Search over biaxial strain in the (11-20) plane for a target minimum optical phonon frequency of Mg2ZnO3 (P-3m1)

The target was a minimum optical phonon frequency of 134.3 cm⁻¹ for Mg2ZnO3 (P-3m1), with a tolerance of 1.0 cm⁻¹, and the setting to find was the biaxial strain in the (11-20) plane. All runs used PBEsol in VASP. I was limited to runs at -1, -0.5, 0, +0.5 and +1 %, so no intermediate settings were tried.

I started at 0 %, which gave 142.7 cm⁻¹. The value was above the target, but a single run gave no direction, so I tried -0.5 % as well. That gave 144.2 cm⁻¹.

The result moved the wrong way, so the next setting was +0.5 %, on the opposite side. It gave 137.0 cm⁻¹. The last two runs, joined by a straight line, pointed to about +0.87 %. The closest setting I could use was +1 %, and it gave 130.6 cm⁻¹. In the end there was no suitable setting. The target of 134.3 cm⁻¹ fell between the results of +0.5 % and +1 %, adjacent settings whose values both lay outside the tolerance. The nearer one was +0.5 %, with 137.0 cm⁻¹, and a linear estimate placed the target near +0.71 %.